### Steering Ge3N4 (P6_3/m) towards a target mean nearest-neighbour distance through the share of Ge replaced by Si

Calculations with PBE, run in the unnamed code, are used to find the share of Ge replaced by Si that brings the mean nearest-neighbour distance of Ge3N4 (P6_3/m) to 1.759 Å, allowing 0.003 Å either way. The calculations can only be run at a fixed set of settings, however: 0, 33.3, 66.7, 83.3 and 100 %.

The opening run is made at 0 % and returns 1.854 Å. The search began at an extreme setting, and the result came out too high. That leaves settings on one side only. Trying 33.3 % next gives 1.789 Å.

The change was in the right direction, though too small. Pushing on to 66.7 % gives 1.758 Å. Close enough to the target of 1.759 Å, that result ends the search. Between the runs, an interpolation puts exactly 1.759 Å at about 65.6 %.